Which of 13 crystals that contain germanium has an estimated Vickers hardness of 25.12 GPa, within 0.50 GPa? We calculate the estimated Vickers hardness for one candidate at a time with PET-OMAD-S in UPET 0.3.1.

The following table gives the volume per atom of the candidates, taken from earlier calculations.

| candidate | structure | volume per atom (Å³) |
|---|---|---|
| Si5Ge6Sn | Pm | 22.3 |
| SiGe3Sn2 | Imm2 | 26.0 |
| Si3GeSn3 | Cm | 26.0 |
| Si3Ge3N8 | P3 | 11.4 |
| Si3Ge11 | R3m | 22.1 |
| GeSn2C | P3m1 | 21.6 |
| Si2Ge3Sn | I-4m2 | 23.4 |
| Si2Ge | P3m1 | 20.8 |
| Si3GeC4 | P-43m | 10.7 |
| Si7Ge | Pm | 20.3 |
| SiGe4Sn3 | P-43m | 26.5 |
| Si9GeSnC | Cm | 19.3 |
| GeSn6C5 | Pmm2 | 17.5 |

Within crystals that contain germanium, earlier results show that the estimated Vickers hardness is mostly lower when the volume per atom is larger. Candidates are chosen with this in mind.

First we calculate Si7Ge: the estimated Vickers hardness is 7.25 GPa. The value is too low. Si3GeC4, with a smaller volume per atom of 10.7 Å³, comes next and gives 24.93 GPa. This crystal meets the target of 25.12 GPa, and the search stops here.